Our question: among 12 crystals that contain copper, which one has a transverse speed of sound of 3.25 km/s, to within 0.04 km/s? Each candidate is calculated separately with PET-OMat-S in UPET 0.3.1. Here is the mean atomic mass of each candidate, known before the search begins.

```
candidate,mean atomic mass (u)
BaGa4Cu3 (P4/mmm),76
Ti2AlCu (Pmmm),47
In2Cu2Te3S (C2),96
CuRhO2 (R-3m),50
ZrCu2PbSe4 (Pm),93
NiCu2Ag (P4/mmm),73
CuAg2HgAs2S6 (P1),69
Cu3Rh (Cmmm),73
Ni2Cu7 (P-31m),62
Ni2Cu3 (C2/m),62
Co3CuAg2Sn2 (Pmm2),87
In2Cu2Au (P3m1),111
```

Earlier results tell us something helpful about crystals that contain copper: those with a higher mean atomic mass mostly have a lower transverse speed of sound. We let this guide the search.

1. We start with Ni2Cu3. The calculation gives 2.75 km/s.
2. The result is below the target. Following the rule of thumb, we move to a lower mean atomic mass and choose Ti2AlCu (47 u), which gives 3.24 km/s.

We are now close enough to the target of 3.25 km/s, and this crystal is the one we wanted.